Search for a target density of states near the Fermi level among films that contain tungsten

From a set of 12 films that contain tungsten, a crystal with a density of states near the Fermi level of 0.49 states/eV per atom, within 0.02 states/eV per atom, is to be found. For this, PBE calculations in VASP are carried out on one candidate after another. The mean nearest-neighbour distance of each candidate is known from earlier calculations and is listed below.

| candidate | crystal structure | film | mean nearest-neighbour distance (Å) |
|---|---|---|---|
| IrWO4(100) | Cmmm | 13.2 Å | 1.96 |
| WP2(100) | Cmc2_1 | 9.6 Å | 2.28 |
| WMo2(010) | Fmmm | 9.0 Å | 2.68 |
| W2MoSi6(110) | C2/m | 8.5 Å | 2.53 |
| Mg5Zn2W7(100) | – | 12 Å, Zn at the surface | 2.66 |
| MnReW2(010) | – | 9 Å, Mn at the surface | 2.64 |
| W3Si5Ge(010) | Fmm2 | 20.7 Å | 2.57 |
| Ru2W4Mo3(001) | – | 14 Å, Ru at the surface | 2.64 |
| HfWTe8(100) | P422 | 6.6 Å | 2.85 |
| Ta3WO8(010) | Cmmm | 7.1 Å | 1.97 |
| TaW2Mo2(010) | Fmm2 | 4.5 Å | 2.60 |
| Ta3W2C5(11-20) | – | 8 Å, W at the surface | 2.13 |

The choice of the next candidate is guided by earlier results for films that contain tungsten, in which a larger mean nearest-neighbour distance is mostly accompanied by a higher density of states near the Fermi level. The first candidate is Ta3WO8(010), with a calculated density of states near the Fermi level of 0.63 states/eV per atom. This is above the target, so a crystal with a smaller mean nearest-neighbour distance is taken next. The choice is IrWO4(100), whose mean nearest-neighbour distance is 1.96 Å, and it gives 0.50 states/eV per atom. The crystal thus meets the target of 0.49 states/eV per atom, and the search concludes.